Adjusting the biaxial strain in the (0001) plane to set the volume per atom of CoCu5Sn6 (R-3)

The aim here is to find the biaxial strain in the (0001) plane at which CoCu5Sn6 (R-3) has a volume per atom of 18.54 Å³, to within 0.07 Å³, using PBE in GPAW. Runs can be carried out at -3, -1.5, 0, +1.5 and +3 % but not in between or beyond these settings.

Our first run is at +3 % and gives 19.55 Å³. It is well established that stretching a crystal usually gives it more volume. With the current value too high, the sensible next choice is +1.5 %, and it yields 19.17 Å³. A straight line through the last two runs reaches the target at about -1.0 %. The nearest available setting is -1.5 %, which gives 18.50 Å³. That is within the tolerance, so the search stops here.